A chosen formation energy sought among crystals of four elements

The question was which of 9 crystals of four elements has a formation energy of -0.2406 eV/atom, within 0.0200 eV/atom. The formation energy was calculated with SOGGA in VASP 6.6.1, for one candidate at a time. The table below gives the mean nearest-neighbour distance for each candidate, as obtained in earlier calculations.

| candidate | structure | mean nearest-neighbour distance (Å) |
|---|---|---|
| Al3GaIn2N6 | P3m1 | 1.9326 |
| ZnCu2GeSe4 | I-42m | 2.3783 |
| Al3GaIn2Sb6 | P3m1 | 2.6829 |
| Al3GaIn2As6 | P3m1 | 2.4787 |
| Al3GaIn2P6 | P3m1 | 2.3858 |
| CoCu2GeSe4 | I-42m | 2.3344 |
| Zn2BeSeS2 | I-4m2 | 2.2445 |
| Sr2ScBiO6 | R-3 | 2.1659 |
| CaCu2GeSe4 | I-42m | 2.4405 |

For crystals of four elements, a larger mean nearest-neighbour distance has been found in earlier results to go mostly with a higher formation energy. The choice was guided by this.

A value of -0.7632 eV/atom was obtained for Zn2BeSeS2, the first candidate. Too low a result was obtained, and the next candidate, Al3GaIn2P6, was picked for its larger mean nearest-neighbour distance of 2.3858 Å. Its result is -0.3238 eV/atom. The last two results, joined by a straight line, reach the target at a mean nearest-neighbour distance of about 2.4126 Å. The candidate nearest to this, CaCu2GeSe4 (2.4405 Å), gave -0.5662 eV/atom. The rule of thumb did not hold for CaCu2GeSe4: its result lies further from the target. So more than the mean nearest-neighbour distance counts, and further candidates were calculated. To bring the result up, Al3GaIn2As6 was taken next, as its mean nearest-neighbour distance of 2.4787 Å is larger. It gave -0.2391 eV/atom. With this value the target of -0.2406 eV/atom is reached within the tolerance, and this crystal was taken as the answer after four runs.